### Picking one of the crystals that contain tellurium by its density

The task was to find a crystal with a density of 6.316 g/cm³, within 0.100 g/cm³, among 14 crystals that contain tellurium. Calculations used Stillinger-Weber in LAMMPS 22 Jul 2025, one crystal after another.

The mean atomic mass was already known for every candidate. It is listed below.

| candidate | structure | mean atomic mass (u) |
|---|---|---|
| Zn2Cd2TeSe3 | Cm | 90.01 |
| HgCdTe2 | I-42d | 142.05 |
| Cd2HgTe3 | Pm | 134.70 |
| Cd2Hg3Te4Se | Imm2 | 141.60 |
| Hg5Te4S | Imm2 | 154.54 |
| Zn7HgTe2Se6 | Amm2 | 86.70 |
| Zn2Hg3Te5 | Imm2 | 137.05 |
| Cd3HgTe3Se | Cm | 124.95 |
| Zn3TeS2 | P3m1 | 64.64 |
| Hg4Te2SeS | P-42m | 146.07 |
| Cd2TeSe | P2 | 107.85 |
| CdHg2Te2S | Imm2 | 133.47 |
| Zn12Te10SeS | P1 | 90.48 |
| CdHg4Te4Se | P1 | 150.41 |

The choice followed earlier results for crystals that contain tellurium. In these, the density was mostly higher where the mean atomic mass was higher. HgCdTe2 was calculated first. The density was 6.971 g/cm³. Above the target. A crystal with a lower mean atomic mass was needed. We took Cd3HgTe3Se (124.95 u), which gave 6.421 g/cm³. This was too high. We picked Cd2TeSe, with a lower mean atomic mass of 107.85 u. The result was 6.154 g/cm³. The search ended without a match. The results so far and the search rule put the wanted mean atomic mass between 107.85 u and 124.95 u. No untried candidate lay in that range. The closest result was that of Cd3HgTe3Se, at 6.421 g/cm³.